The aim is to find the biaxial strain in the (001) plane at which ScAlO3 (C2/m) has a volume per atom of 10.86 Å³ to within 0.02 Å³. Each run is a PET-OMat-S calculation in UPET. The accessible settings are limited to -1.5, -0.75, 0, +0.75 and +1.5 %.

The first run, at -0.75 %, gives 10.56 Å³. The value so far is too low. Since stretching a crystal usually gives it more volume, the next run uses +0.75 %, which gives 10.77 Å³. A straight line through the last two runs reaches the target at about +1.39 %. The nearest available setting is +1.5 %, which gives 10.87 Å³. The tolerance is met, and the search concludes.